### Finding the strain along [110] under uniaxial stress that gives Ti2Ga2GeSn (P4mm) the wanted uniaxial stress

At which strain along [110] under uniaxial stress does the uniaxial stress of Ti2Ga2GeSn (P4mm) reach -1.743 GPa, within 0.200 GPa? I ran PBEsol calculations in VASP to find out. Calculations were possible at -1, -0.5, +0.5 and +1 %, and at no other settings.

Starting point -0.5 %, result -0.830 GPa.

The value so far is too high. Since more stretching needs more tensile stress, the next run goes to -1 %, which gives -1.720 GPa.

That is within the tolerance, so the search stops here.